## Nb3Mo3C4 (P4mm): reaching a set lattice parameter c by adjusting pressure

This part concerns Nb3Mo3C4 (P4mm). Using PBEsol calculations in VASP 6.6.1, I search for the pressure at which its lattice parameter c is 12.457 Å, give or take 0.006 Å. I can only run calculations at the following settings: 0, 2.5, 5 and 7.5 GPa.

At 0 GPa I get 12.492 Å. The value so far was too high. Since pressure usually shortens the lattice parameters, I moved to 2.5 GPa, on the side this points to, and obtained 12.453 Å.

That result, 12.453 Å at 2.5 GPa, is close enough to 12.457 Å, and the search ends here after two runs. Interpolated between my runs, a value of exactly 12.457 Å corresponds to roughly 2.24 GPa.